**Going through point defects in crystals that contain arsenic for one with the wanted change in volume per atom**

This search goes through 11 point defects in crystals that contain arsenic looking for a change in volume per atom of -1.4 % (tolerance 0.2 %). Each candidate is calculated on its own, using PET-OMat-S in UPET 0.3.1.

Earlier calculations give the distance to the site's neighbours for all candidates, collected in this table.

```
candidate,crystal structure,defect,mean distance to neighbours (Å)
Ga2InSb2As,P3m1,"Te-doped, cell of 24 atoms",2.8705
Al2In3As4P,R3m,"Cd-doped, cell of 30 atoms",2.6783
K2SnAs2S6,P-3,"Mg-doped, cell of 33 atoms",2.4817
Al3GaSb2As2,Fmm2,"Si-doped, cell of 32 atoms",2.5429
Ta2Nb4AsP5,Imm2,12.5% Zr,2.6031
Al2GaAsP2,I-4m2,25% Pb,2.7351
Al5As4P,R3m,"Cd-doped, cell of 30 atoms",2.6235
TaNbAsP,Cm,"25% Zr, −0.75% biaxial strain in the (010) plane",2.6392
In4As3P,Pmm2,16.7% Te,2.9304
SrPd2As2,P4/mmm,12.5% In,2.7623
In5As2P3,Cm,16.7% Sn,2.7916
```

The choice is guided by earlier results for point defects in crystals that contain arsenic, where a larger distance to the site's neighbours mostly came with a larger change in volume per atom.

Run 1 is Cd-doped Al2In3As4P, and the change in volume per atom comes out as 1.3 %.

The last result is above the target, so the search moves to a smaller distance to the site's neighbours. Si-doped Al3GaSb2As2, with 2.5429 Å, gives -0.4 %.

Too high, so we chose Mg-doped K2SnAs2S6, with a smaller distance to the site's neighbours of 2.4817 Å. It gives -1.4 %.

That matches -1.4 % within the tolerance, so this is our crystal.